Using r2SCAN in GPAW, we work through 10 crystals of space group P2, one at a time, in search of a band gap of 3.1 eV within 0.1 eV. The table below collects the formation energy of every candidate from earlier calculations.

| candidate | formation energy (eV/atom) |
|---|---|
| Ge3SnO8 | −1.782 |
| Cd6TeSe3S2 | −0.636 |
| ZrTaVSi6 | −0.431 |
| HfTiSi2Ge2 | −0.430 |
| Hg6TeSe3S2 | −0.215 |
| NbSiO4 | −2.611 |
| TiVMoSi6 | −0.469 |
| Zn6TeSe3S2 | −0.650 |
| La2TaNbO8 | −3.475 |
| Si2GeSn3O12 | −1.974 |

Earlier results establish a rule that holds for crystals of space group P2: as the formation energy rises, the band gap mostly falls. This rule steers the search. Our first calculation, for Zn6TeSe3S2, gives a band gap of 1.0 eV. To bring the result up, we take a crystal with a lower formation energy, namely Si2GeSn3O12 at −1.974 eV/atom. Its result is 3.2 eV. The value lies within the tolerance, so this is the crystal in question and no further candidates need checking.